The question to be answered is at which biaxial strain in the (001) plane the volume per atom of Nb3Mo3C4 (P4mm) reaches 12.325 Å³, within 0.030 Å³. It is answered by calculations with PBEsol in VASP 6.6.1. It is assumed that runs are possible at -1.6, -0.8, 0, +0.8 and +1.6 % and at no other settings.

First, the calculation is carried out at -1.6 %. The result is 11.772 Å³. It is known that stretching a crystal usually gives it more volume. With the current value too low, the setting is therefore moved to -0.8 %, and 11.910 Å³ is obtained.

If the last two points are joined by a straight line, the target is met at roughly +1.61 %. At +1.6 %, the nearest setting that can be used, the result is 12.330 Å³. Since this lies within the tolerance, no further run is needed.